This section describes a search: at which thickness of a film with (001) faces does the band gap of Na4SnS4 (P-42_1c) come to 2.620 eV, within 0.003 eV? The calculations were done with r2SCAN, using VASP 6.6.1. All structures used here were first relaxed with PBEsol. Only the settings 3.5, 6.9, 10.4 and 13.9 Å can be computed, and the search is restricted to these values.

The first run, at 3.5 Å, gives 2.698 eV. Because the first run already sat at the end of the range and came out too high, every remaining setting lies on one side of it. We therefore continued with 6.9 Å and obtained 2.626 eV. The result moved toward the target without reaching it. Going further, to 10.4 Å, gives 2.619 eV. This is within the tolerance, so the search ends here.